# Biaxial strain in the (0001) plane as a control on the Young's modulus of GaBPN (P3m1)

We want the Young's modulus of GaBPN (P3m1) at 251.5 GPa, within 2.0 GPa. Calculations with PBEsol in Quantum ESPRESSO 7.5 tell us which biaxial strain in the (0001) plane achieves this. The answer has to come from a fixed set of settings, because runs are possible only at 0, +1.2, +2.4 and +3.6 %.

At 0 %, our first run yields 288.9 GPa. Our first choice is the setting at one end of the range, and the result is too high. Only one side is left to search. We continue with +2.4 %, which gives 265.1 GPa. A linear estimate from the last two runs points to about +3.8 %. We run at +3.6 %, the closest setting we have, and get 252.2 GPa. The result matches 251.5 GPa within the tolerance, which ends the search.